The question was at which pressure Si (P6_3/mmc) would have a lattice parameter a of 3.83 Å, to within 0.01 Å. Calculations with EDIP in LAMMPS were used to answer it. The only settings at which runs could be carried out were 0, 2, 4 and 8 GPa.

I started at 4 GPa, which gave 3.79 Å. At this point the value was too low. From physics, pressure usually shortens the lattice parameters. Following this, 0 GPa was run next and gave 3.84 Å. This met the target of 3.83 Å within the tolerance, so the search was complete.